Our task concerns Ge3SnSe4 (single layer). We look for the biaxial strain in its plane at which its minimum direct gap is 1.168 eV, within 0.020 eV. The calculations use PBE+SOC and run in GPAW 26.7.0. All structures had been relaxed in advance. That relaxation used PBE, a different method. Only the following settings can be chosen for a run: -1.6, -0.8, 0, +0.8 and +1.6 %.

Let us start with +0.8 %. The result is 1.198 eV.
We are too high. A single run cannot show the right direction. The second run, at +1.6 %, gives 1.224 eV.
From the last two runs, a linear estimate gives about -0.12 %. The nearest available setting is 0 %. It yields 1.122 eV.
No setting hits the target this time. The neighbours 0 % and +0.8 % give results on either side of 1.168 eV. Neither is within the tolerance. The nearer one is +0.8 %, at 1.198 eV. If we join the two results with a straight line, it reaches the target at about +0.48 %.